Finding a target transverse speed of sound among crystals of two elements

The target is a transverse speed of sound of 2.8 km/s, with a tolerance of 0.1 km/s. The candidates are 14 crystals of two elements. The transverse speed of sound comes from vdW-DF-cx calculations in SIESTA, one crystal at a time.

The table below gives the known mean atomic mass of every candidate.

\begin{tabular}{lrr}
\hline
candidate & structure & mean atomic mass (u) \\
\hline
VGa & P4/mmm & 60.3 \\
TaIr3 & Cu3Au type & 189.4 \\
MgSe & zinc blende & 51.6 \\
Rh2P & antifluorite & 78.9 \\
TiO2 & rutile & 26.6 \\
YIn3 & Cu3Au type & 108.3 \\
TiO2 & I4\_1/amd & 26.6 \\
CoMo2 & Fmmm & 83.6 \\
SnC & zinc blende & 65.4 \\
PbTe & rock salt & 167.4 \\
TiN & rock salt & 30.9 \\
ZrO2 & P4\_2/nmc & 41.1 \\
NbRh3 & Cu3Au type & 100.4 \\
InP & zinc blende & 72.9 \\
\hline
\end{tabular}

Earlier data on crystals of two elements link the mean atomic mass to the transverse speed of sound. A higher mean atomic mass there mostly means a lower transverse speed of sound. This directs the search. Starting with PbTe gives 1.8 km/s. This is too low. A crystal with a lower mean atomic mass is next: YIn3, with 108.3 u. It gives 2.0 km/s. Too low. InP is chosen next for its lower mean atomic mass of 72.9 u. The result is 2.6 km/s. The last two points, joined by a straight line, reach the target near a mean atomic mass of 61.1 u. VGa is the nearest candidate left (60.3 u). It gives 2.9 km/s. This crystal is the match. The search took four runs.